The question here is at which pressure the density of Ta2ZnO6 (C2/m) reaches 8.817 g/cm³, within 0.060 g/cm³. We'll answer it with PBEsol calculations in VASP 6.6.1. Keep in mind that the choices are 0, 5, 10, 15 and 20 GPa. We can't do a run at any other setting.

First try: 0 GPa, which gives 7.917 g/cm³. We know that pressure raises the density. With the current value too low, the sensible next step is 10 GPa, and that gives 8.513 g/cm³.

The linear estimate from the last two runs puts the target at about 15.1 GPa. At 15 GPa, the nearest option, we get 8.792 g/cm³. That lands inside the tolerance around the target of 8.817 g/cm³, so we stop.